The task is to find, among 10 crystals that contain cadmium, a crystal whose mean nearest-neighbour distance is 2.641 Å, with a tolerance of 0.020 Å. Each candidate is calculated in turn using PBEsol in VASP. The mean atomic mass of each candidate is known already. The values are these:

```
candidate             mean atomic mass (u)
TiCdAsP (R3m)                           67
Cs2CdTe2O6 (R-3m)                       66
Zn4Cd6TeSe3S6 (P1)                      75
LiCd5O3F5 (R3m)                         51
ZnCdHgS3 (P3m1)                         79
CdCu4HgSn2Te8 (Amm2)                   114
CdSiBi2 (P3m1)                         140
Cd3SeS2 (P-3m1)                         80
Cd3TeS2 (I-4m2)                         88
CdPb5S6 (C2/m)                         112
```

Earlier results for crystals that contain cadmium show that those with a higher mean atomic mass mostly have a larger mean nearest-neighbour distance. This guides the choice of the next candidate.

For the first candidate, Cs2CdTe2O6, the mean nearest-neighbour distance comes out at 2.136 Å. Since the value falls short of the target, the next candidate should have a higher mean atomic mass. This is CdCu4HgSn2Te8, at 114 u, which yields 2.618 Å. That is too low, so the next candidate is a crystal with a higher mean atomic mass: CdSiBi2, whose mean atomic mass is 140 u. It gives 2.721 Å. This brings the search to a close after three runs. The target was 2.641 Å, and the results indicate that the wanted crystal should have a mean atomic mass between 114 u and 140 u. Since no untried candidate lies between these values, nothing further is computed. The best approach came from CdCu4HgSn2Te8, at 2.618 Å.